# Dependence of the lattice parameter a of Tl3BiF6 (Fm-3m) on pressure

For Tl3BiF6 (Fm-3m), the pressure was sought at which the lattice parameter a equalled 9.63 Å to within 0.01 Å. The lattice parameter a was calculated with PBE using Quantum ESPRESSO. No settings other than 0, 0.5, 1 and 2 GPa could be used for the runs.

The initial setting was 1 GPa, for which 9.71 Å was obtained. The current value was too high, and because pressure usually shortens the lattice parameters, the search turned to the side this implied. At 2 GPa the result was 9.62 Å. This met the target of 9.63 Å within the tolerance, and no further runs were made.